Finding the pressure that gives InTe (rock salt) a chosen density

This search looks for the pressure that gives InTe (rock salt) a density of 6.5 g/cm³, to within 0.1 g/cm³. Each run is a PBE calculation in Quantum ESPRESSO. Calculations are available only at 0, 1.5, 3, 4.5 and 6 GPa.

The first run, at 6 GPa, gives 7.3 g/cm³. The last result was too high. In general, pressure raises the density. This led to 4.5 GPa as the next setting, with a result of 7.1 g/cm³. By a linear estimate, the target lies at about 0.0 GPa. The run is made at 0 GPa, the nearest possible setting. It yields 6.5 g/cm³. This is within the tolerance, and the search ended.